Sought here is the biaxial strain in the (001) plane at which HfTiSi2 (Pmc2_1) attains an in-plane stress of -2.0 GPa, within 0.4 GPa, as calculated with PBE in VASP. For this search, the permitted settings are -1.5, -0.75, +0.75 and +1.5 % and no others.

The first run, at -1.5 %, gives -4.2 GPa. Because more stretching needs more tensile stress, a value that is too low calls for a move toward -0.75 %. The run there gives -2.1 GPa. This lies within the tolerance, and the search ends here.